### In search of the right pressure: the minimum optical phonon frequency of InAg3 (Cu3Au type)

Calculations with PBEsol, performed in VASP 6.6.1, are used to locate the pressure at which InAg3 (Cu3Au type) has a minimum optical phonon frequency of 110.1 cm⁻¹, within 2.0 cm⁻¹. Within this study, a crystal can be computed at 0, 5, 10, 15 and 20 GPa only.

The first run, at 0 GPa, gives 97.2 cm⁻¹.

Since the first run already used an extreme setting and its result came out too low, there was no choice about the direction of the next step. That step was 5 GPa, with a result of 109.8 cm⁻¹. The result falls within the tolerance, which concludes the search.